The question is which of 11 crystals of three elements has an elastic constant C11 of 116.2 GPa, within 10.0 GPa. I answer it by calculating the candidates one after another with PBEsol in VASP. Earlier calculations already provide the volume per atom of each candidate. I list these values here.

```
candidate  structure  volume per atom (Å³)
Hg2TeSe        P-4m2                31.740
HfZnN2      I4_1/amd                11.122
RbLaO2          R-3m                19.289
TiRu2Sn      Heusler                15.058
Ga4SbP3        P-43m                22.050
FeCoO2        P4/mmm                 9.358
Hf2AlN      P6_3/mmc                15.373
RbInSe2         R-3m                28.278
Cd3HgS4        P-4m2                24.981
AuIrSe2         R-3m                21.925
Rb2NiO2       I4/mmm                22.096
```

I used a trend from earlier results for crystals of three elements. Those with a larger volume per atom mostly have a lower elastic constant C11. First I calculated Hf2AlN, and the elastic constant C11 is 318.1 GPa. Above target, so the next candidate is Cd3HgS4, with a larger volume per atom of 24.981 Å³. It gives 90.8 GPa. Drawing a straight line through the two latest results suggests a volume per atom of roughly 23.907 Å³. The closest remaining crystal is Rb2NiO2, at 22.096 Å³, which yields 39.2 GPa. Against the rule of thumb, Rb2NiO2 took the result further from the target. The volume per atom is clearly not the only factor, and the search goes on. Since the result is too low, I moved to AuIrSe2, whose volume per atom is smaller at 21.925 Å³. The result is 139.9 GPa. The value is above the target. I therefore chose Ga4SbP3, with its larger volume per atom of 22.050 Å³, and got 116.3 GPa. This crystal meets the target of 116.2 GPa, and I stopped the search here.